# Identifying a crystal with a set ionisation energy among films with (11-20) faces

Using the unnamed code with r2SCAN+SOC, ionisation energy is calculated candidate by candidate to find which of 9 films with (11-20) faces reaches 5.06 eV within 0.05 eV. The structures used here come from relaxations with PBEsol. From earlier calculations, the band gap of every candidate is already known and is given in the following table.

```
candidate	crystal structure	film	band gap (eV)
ZnSnSbAs(11-20)	R3m	4.3 Å	0.785
GePb2C(11-20)	R3m	4.0 Å	0.500
GaInTe2(11-20)	R-3m	4.2 Å	0.628
InBP2(11-20)	R3m	5.4 Å	0.259
InCuO2(11-20)	P3m1	3.4 Å	1.044
Ga2SbAs(11-20)	R3m	10.4 Å	0.667
TaPC2(11-20)	R3m	6.1 Å	0.226
ZrSiC2(11-20)	P3m1	6.6 Å	0.328
ZnSiSb2(11-20)	R3m	4.3 Å	0.821
```

The choice of candidates relies on a trend from earlier results for films with (11-20) faces: a larger band gap mostly goes with a higher ionisation energy. The calculation for ZnSiSb2(11-20) comes first and returns 5.24 eV. Next is Ga2SbAs(11-20), whose band gap of 0.667 eV is smaller. Its result is 4.82 eV. Next comes ZnSnSbAs(11-20), whose band gap of 0.785 eV is closest to the linear estimate of 0.755 eV. Its result is 5.05 eV. With a result of 5.05 eV, ZnSnSbAs(11-20) reaches the target of 5.06 eV in three runs.